# Net spin moment per atom across crystals of space group P4/mmm: finding a suitable candidate

We look among 10 crystals of space group P4/mmm for one with a net spin moment per atom of 1.474 μB, to within 0.040 μB. Each candidate is calculated separately with r2SCAN in VASP 6.6.1. The structures used here were first relaxed with PBE. The tabulated values were then calculated on those fixed structures.

The densities of states near the Fermi level of the candidates, known from earlier calculations, are as follows:

| candidate | DOS within 0.2 eV of the Fermi level (states/eV per atom) |
|---|---|
| Zn2CoMo | 0.4 |
| Ba2VFeO6 | 0.1 |
| HfVN2 | 0.3 |
| MnGa | 0.5 |
| Mn2FeSnC | 0.7 |
| Sr2NbFeO6 | 0.1 |
| Ba2NbFeO6 | 0.1 |
| Ca2NbFeO6 | 0.1 |
| MnCu3 | 0.3 |
| AlFeNi2 | 0.6 |

We rely on a trend seen earlier for crystals of space group P4/mmm: where the density of states near the Fermi level is higher, the net spin moment per atom is mostly larger as well. This helps decide which candidate comes next.

1. The first candidate is HfVN2, and its net spin moment per atom comes out at 0.534 μB.
2. Since the value is too low, the next choice is Mn2FeSnC, whose density of states near the Fermi level of 0.7 states/eV per atom is higher. It yields 1.467 μB.

That meets the requirement, and this crystal is the one the search was after. The search took two runs.